This section searches 10 crystals that contain antimony for a Debye temperature of 226.0 K, with a tolerance of 5.0 K. The Debye temperature of each candidate is computed in turn with UPET 0.3.1 at the PET-OMAD-S level.

From earlier calculations, the volume per atom of each candidate is known. The values are given in the following table.

```
candidate,volume per atom (Å³)
Al4Sb3As (I-42m),27.43
GaIn3SbAs3 (Pm),28.30
Ga3Sb2As (I-4m2),26.50
Ga6SbAsP4 (C222),21.77
Zn2SiSnSb4 (I-4),28.95
Al2In3Sb3As2 (R3m),29.64
ZnInSbTe (R3m),31.50
Al3Ga3Sb5P (Cm),27.20
AlGa3Sb4 (P-4m2),28.67
GaBSbP (R3m),18.88
```

Among crystals that contain antimony, a larger volume per atom has mostly gone together with a lower Debye temperature in earlier results, and the choice was made accordingly.

The first candidate is ZnInSbTe, with a Debye temperature of 207.7 K. Too low a value calls for a smaller volume per atom. The next candidate, Al2In3Sb3As2 with 29.64 Å³, gives 228.3 K. This is the crystal being searched for, and the search ends after two runs.